Exercise: which of 10 crystals of space group Pnnm has a band gap of 1.46 eV, within 0.07 eV? The band gap is calculated one candidate at a time with HSE06 in VASP. Structural relaxation was carried out separately, with r2SCAN, prior to these calculations.

The table lists the known mean atomic mass of every candidate.

```json
[
  {"candidate": "FeS2", "mean atomic mass (u)": 40},
  {"candidate": "RuP2", "mean atomic mass (u)": 54},
  {"candidate": "FeSe2", "mean atomic mass (u)": 71},
  {"candidate": "OsSb2", "mean atomic mass (u)": 145},
  {"candidate": "OsP2", "mean atomic mass (u)": 84},
  {"candidate": "FeTe2", "mean atomic mass (u)": 104},
  {"candidate": "CN", "mean atomic mass (u)": 13},
  {"candidate": "OsS2", "mean atomic mass (u)": 85},
  {"candidate": "InS", "mean atomic mass (u)": 73},
  {"candidate": "GaS", "mean atomic mass (u)": 51}
]
```

Among crystals of space group Pnnm, a higher mean atomic mass mostly goes with a smaller band gap, according to earlier results. The search uses this rule.

1. The first candidate is FeSe2. Its band gap comes out as 1.62 eV.
2. The result exceeds the target. We therefore choose OsP2, whose mean atomic mass is higher (84 u), and obtain 1.43 eV.

The condition is satisfied, and the search is complete after two runs.